**YS (rock salt): finding the biaxial strain in the (001) plane that gives the wanted Drude plasma energy**

The Drude plasma energy of YS (rock salt) should come to 6.780 eV (tolerance 0.020 eV). The biaxial strain in the (001) plane is varied, and each setting is calculated with PBEsol in the unnamed code. Runs can be done only at -1.6, -0.8, 0, +0.8 and +1.6 %.

First run at 0 %: 6.965 eV. Too high so far, and one run does not show which way to go. A second run at +0.8 % gives 6.881 eV. Straight-line estimate: +1.76 %. The run at +1.6 %, nearest to it, yields 6.785 eV. Close enough to 6.780 eV. Stopped after three runs.